Question: which of 14 crystals that contain molybdenum reaches a formation energy of −2.578 eV/atom, within 0.020 eV/atom? I compute candidates one by one using r2SCAN+D3(BJ) in VASP.

Earlier calculations give the mean nearest-neighbour distance of each candidate:

| candidate | structure | mean nearest-neighbour distance (Å) |
|---|---|---|
| NbW2MoSe8 | Pmm2 | 2.535 |
| ReMo3Se3S5 | P3m1 | 2.439 |
| ReMoSe4 | P2_1/m | 2.509 |
| Mo4Te3Se5 | P3m1 | 2.580 |
| W3MoTe2Se5S | Pm | 2.528 |
| Mo2Se3S | P2/m | 2.462 |
| ZrMo2O8 | P-3m1 | 1.784 |
| WMo3Te2S6 | Imm2 | 2.452 |
| Mo2TeSe3 | P-3m1 | 2.562 |
| ReMoSe2S2 | P3m1 | 2.436 |
| TaMoSe2S2 | P3m1 | 2.488 |
| Pt3MoTe2Se6 | Pmm2 | 2.559 |
| W3MoTe2Se3S3 | Pm | 2.489 |
| WMo3Se2S6 | Pmm2 | 2.419 |

Among crystals that contain molybdenum, a larger mean nearest-neighbour distance has mostly gone with a higher formation energy in earlier results. This guides which candidate I try next. First, W3MoTe2Se3S3: −0.614 eV/atom. The result is above the target. Next is ZrMo2O8, whose mean nearest-neighbour distance is smaller at 1.784 Å. It gives −2.571 eV/atom. This meets the target: ZrMo2O8, with −2.571 eV/atom. I needed two runs.